## A target effective electron mass among crystals of space group P3m1

We are looking for a crystal among 9 crystals of space group P3m1 whose effective electron mass is 0.361 mₑ to within 0.020 mₑ. The effective electron mass is calculated for one candidate after another, using r2SCAN+D3(BJ) in VASP 6.6.1. Before these calculations, the structures had been relaxed with another method, PBE+D3(BJ). The table below lists the band gap for each candidate, taken from earlier calculations.

```
candidate    band gap (eV)
GaIn3Te2Se2            0.4
Al2Ga5InS8             1.5
Al2Ga5InTe8            0.4
CaPb2I6                2.7
Na2CuBr2Cl             2.1
Ga3InSeS3              1.6
ZnPbSeS                0.5
Ga4Tl4Se5S3            0.3
Al2Ga5InSe8            1.3
```

Our choice was guided by earlier results for crystals of space group P3m1, which show that those with a larger band gap mostly also have a larger effective electron mass.

We start with Na2CuBr2Cl. Its effective electron mass is 0.333 mₑ.

That lies below the target, so we move to CaPb2I6, which has a larger band gap of 2.7 eV. The calculation gives 0.375 mₑ.

This crystal is therefore the one we set out to find, with 0.361 mₑ as the target, and no further candidates needed checking.